**A search over crystals that contain scandium for a given volume per atom**

The question here is which of 17 crystals that contain scandium has a volume per atom of 16.2 Å³, within 0.5 Å³. The volume per atom is calculated with LDA in GPAW 26.7.0, one candidate at a time.

The table below gives the known mean atomic mass of each candidate.

```
candidate      structure  mean atomic mass (u)
KScTi2O6           Fm-3m                    28
ScGaO3          P6_3/mmc                    33
ScNi2Si2          I4/mmm                    44
LuY2ScO6           P-6m2                    49
ScNbGe2O8          I-4m2                    34
ScAg4               I4/m                    95
ScTaSn2O6         P4/mmm                    56
YScGa10Co2          Pmmm                    68
ScVSi2            Pmn2_1                    38
Sc2Se3             P-3m1                    65
ScAlN2              P3m1                    25
Mg3Sc         Cu3Au type                    29
ScN          zinc blende                    29
Ba2ScSbS6          Fm-3m                    63
ScPtSb      half-Heusler                   121
ScAgO2          P6_3/mmc                    46
ScGaN2              P3m1                    36
```

The choice was guided by earlier results for crystals that contain scandium, where those with a higher mean atomic mass mostly had a larger volume per atom.

First came ScPtSb. Its volume per atom came out at 20.4 Å³.

The value is too high, so the next choice was ScAg4, whose mean atomic mass is lower at 95 u. It came out at 16.5 Å³.

With 16.5 Å³, ScAg4 meets the target of 16.2 Å³. In all, this took two runs.